Among 12 films that contain tellurium, one with an ionisation energy of 5.201 eV, within 0.040 eV, is wanted. Calculations with PBE in GPAW treat one candidate at a time. The structures used here come from an earlier relaxation with PBEsol. Previous calculations supply the band gap for all candidates. They are listed below.

```
candidate,crystal structure,film,band gap (eV)
Ge2SnTe2Se(11-20),P3m1,4.2 Å,0.8
BeTe(110),zinc blende,17.8 Å,1.6
Zn2HgTe2Se(100),Imm2,8.6 Å,1.2
SnPb3Te2Se2(100),C2/m,14.4 Å,0.3
Sn2TeS(010),Cm,8.5 Å,0.7
ZnTe(110),zinc blende,17.3 Å,1.7
Ge3Sn2Te3Se2(010),Cm,4.2 Å,0.6
InTe(110),C2/m,8.3 Å,0.4
GeSnTe2(010),Cm,6.4 Å,0.4
Sc2Ge2Te3Se2(010),Cm,8.5 Å,0.9
PbTe(110),rock salt,18.2 Å,0.8
ScAlTeC(11-20),R3m,15.2 Å,0.5
```

Earlier results for films that contain tellurium show that those with a larger band gap mostly have a higher ionisation energy. This trend guides the choice of the next candidate.

The search starts with InTe(110). The result is 5.155 eV.

The result falls short of the target. We therefore turn to ScAlTeC(11-20), whose band gap of 0.5 eV is larger. Its value is 4.520 eV.

Contrary to the rule of thumb, ScAlTeC(11-20) takes the result further from the target. Other factors besides the band gap must play a part. We go on. The next candidate, Zn2HgTe2Se(100), has a larger band gap of 1.2 eV, since the last result was too low. It gives 5.151 eV.

The next candidate, BeTe(110), has a larger band gap of 1.6 eV, since the last result was too low. It gives 5.178 eV.

The tolerance is satisfied. The search ends with this crystal.